The question addressed is at which biaxial strain in the (010) plane the density of WO3 (Cmcm) comes to 6.524 g/cm³, within 0.009 g/cm³. It is answered with PBE calculations in VASP. Calculations can be carried out at 0, +0.8, +1.6 and +2.4 % and at no other settings.

A first run is made at 0 % and gives 6.694 g/cm³.

The value obtained so far is too high. Since stretching a crystal usually lowers its density, +0.8 % was run next, and 6.638 g/cm³ was obtained.

A straight-line estimate through the last two points gives about +2.43 %. The nearest available setting is +2.4 %, and it yields 6.522 g/cm³.

The tolerance is met, and the search is concluded after three runs.

A complete list of the runs, in the order in which they were carried out, is given below.

```
strain (%)  density (g/cm³)
0                     6.694
0.8                   6.638
2.4                   6.522
```